The aim was to find the pressure that brings the lattice parameter a of LiZnAuSn (F-43m) to 6.4508 Å, within 0.0080 Å. The calculations used optB86b-vdW in VASP. Runs can be performed at 0, 1.5, 3, 4.5 and 6 GPa, and at no other setting.

A first calculation at 0 GPa yielded 6.5698 Å. So far the result is too high. It is known that pressure usually shortens the lattice parameters. The search therefore moves to 1.5 GPa. There the value is 6.5256 Å.

From the last two runs, a linear estimate puts the target at about 4.0 GPa. The run at the nearest setting, 4.5 GPa, yielded 6.4492 Å. This meets the tolerance. In total, the search required three runs.